A search over biaxial strain in the (0001) plane for the wanted c-axis Drude plasma energy of Mg (hcp)

Here is the question. At which biaxial strain in the (0001) plane does the c-axis Drude plasma energy of Mg (hcp) reach 8.23 eV, within 0.01 eV? We answer it with PBE calculations in SIESTA 5.4.2. Nothing between the listed points is computed. The available settings are 0, +0.5, +1 and +1.5 %.

We start at +0.5 %. The result is 8.26 eV. We are above the target. To learn which way to move, we run at +1 %. The result is 8.19 eV. The target 8.23 eV is between two neighbouring settings, +0.5 % and +1 %. Each result is outside the tolerance. The closer of the two is +0.5 %, which gives 8.26 eV. If we connect the two results with a straight line, it reaches the target at about +0.71 %.